Which of the crystals that contain phosphorus has the wanted formation energy?

Here we search among 10 crystals that contain phosphorus for one with a formation energy of −0.16 eV/atom, within 0.03 eV/atom. Each candidate is calculated in turn with SevenNet-0 in SevenNet 0.13.0.

The following table summarises what earlier calculations tell us about the volume per atom of each candidate.

| candidate | volume per atom (Å³) |
|---|---|
| WP (Pnma) | 14.73 |
| Zr4HfP3C2 (R-3m) | 16.21 |
| Y3ZnTlP4 (P-43m) | 30.22 |
| AlGaIn3P5 (C222_1) | 23.98 |
| GaIn3AsP3 (Cm) | 25.59 |
| CaMnFeP2 (I-4m2) | 14.72 |
| In3SbAsP (Imm2) | 30.59 |
| Ga2SbP (Pmm2) | 24.78 |
| In3P2N (P3m1) | 22.58 |
| ZnSiP2 (I-42d) | 19.34 |

Within crystals that contain phosphorus, earlier results show the volumes per atom and formation energies mostly rising together, with a larger volume per atom usually meaning a higher formation energy. This is what guides our choice. Our first choice is Y3ZnTlP4. Its formation energy is −0.76 eV/atom. The result is below the target, so we pick a crystal with a larger volume per atom. In3SbAsP, at 30.59 Å³, gives −0.16 eV/atom. With this result inside the tolerance, the search has found its crystal after two runs.